### Choice of the share of Ge replaced by Si for a wanted formation energy in Ge5Sn3 (R3)

The formation energy of Ge5Sn3 (R3) is to be brought to 0.209 eV/atom, within 0.006 eV/atom. The required share of Ge replaced by Si is found by runs with r2SCAN, done in VASP 6.6.1. Runs are possible only at 0, 20, 60, 80 and 100 %.

A first run at 60 % gives 0.288 eV/atom. Too high a value is obtained. One run does not show the direction. A second run is therefore made at 80 %, with 0.318 eV/atom.

From a linear estimate, the target is expected near 7 %. So 0 % is used, as the closest setting. The result is 0.206 eV/atom. This lies within the tolerance of the target. The search is finished after three runs.